Question: at which pressure does the volume per atom of Zr2Nb3C2N3 (R3m) reach 11.475 Å³, within 0.030 Å³? We answer it with calculations using CHGNet 0.3.0 in the chgnet package. The available settings are 0, 3, 6 and 12 GPa. There are no runs at any other setting.

We start at 12 GPa. That gives 11.244 Å³. Current value: too low. The physics says that pressure lowers the volume per atom, so the next setting is 3 GPa, and it yields 11.599 Å³. Draw a straight line through the last two points: it hits the target near 6.1 GPa. We take 6 GPa, the closest setting, and get 11.477 Å³. That is within the tolerance, so the search stops here.

Written out in one place, the runs above in the order they were made:

```
pressure (GPa)  volume per atom (Å³)
12                            11.244
3                             11.599
6                             11.477
```